The task is to find the biaxial strain in the (0001) plane for which the minimum direct gap of Al2AsP (R3m) equals 2.10 eV, allowing 0.02 eV. Runs are done with PBE+D3(BJ) in PySCF 2.15.1. Structures were relaxed beforehand with PBEsol. Only -1, 0, +1 and +2 % can be run, and nothing else is available.

First run at +2 %: 1.88 eV. A value below the target at the end of the range leaves only one direction open. The run with 0 % comes next and gives 2.22 eV. A straight line through the last two runs reaches the target at about +0.7 %. Nearest available setting is +1 %, which gives 2.10 eV. That meets the target of 2.10 eV within tolerance. No further runs needed.